Here we search for the isotropic strain that brings the minimum direct gap of AlN (zinc blende) to 4.78 eV, to within 0.06 eV. Each trial is a calculation with PBEsol in the unnamed plane-wave code. Only -3, -2.5, -2, -1, 0, +0.5, +1, +1.5, +2 and +3 % are available as settings for the runs, and any answer must be chosen from among them.

Our first calculation, at 0 %, yields 4.06 eV.

So far the result is too low. With only one point we do not know which way the setting should move, so a second run at +1 % follows, giving 3.80 eV.

A linear estimate from the last two runs points to roughly −2.77 %. The nearest setting we can use is −3 %, which gives 4.88 eV.

A straight line through the last two runs reaches the target at about −2.63 %. The nearest setting available is −2.5 %, and it gives 4.74 eV.

This is close enough to 4.78 eV to count as a match, so no further runs are needed. In total we made four runs.